We have 13 crystals of space group P2_1/m that contain molybdenum and want one with a density of 11.93 g/cm³, allowing 0.30 g/cm³. Calculations with PET-OMat-S in UPET 0.3.1 are made for one candidate at a time.

We start from the mean atomic mass of the candidates, known in advance and given in the following table.

| candidate | mean atomic mass (u) |
|---|---|
| NiMoSiGe | 64 |
| Ni6MoSn | 71 |
| Mo2S3 | 58 |
| NbNi6Mo | 68 |
| MoSiGe | 66 |
| WMo | 140 |
| WMo3 | 118 |
| VMoGe4 | 73 |
| AgMo | 102 |
| WMoSi4 | 65 |
| RuMo3 | 97 |
| NbMo3 | 95 |
| NbMoS3 | 57 |

A useful guide comes from earlier results for crystals of space group P2_1/m that contain molybdenum. Those with a higher mean atomic mass mostly have a higher density, so we pick candidates with this in mind.

The first candidate is NbNi6Mo, and its density comes out as 9.30 g/cm³. Since we are below the target, we choose a crystal with a higher mean atomic mass. NbMo3, at 95 u, gives 9.44 g/cm³. The result is below the target. We therefore try AgMo, with a higher mean atomic mass of 102 u, and obtain 10.10 g/cm³. A straight line through the last two results puts the target at a mean atomic mass of about 121 u. Among the crystals left, WMo3 comes nearest, with 118 u, and it gives 12.05 g/cm³. This value is within the tolerance, so this crystal is the one we wanted.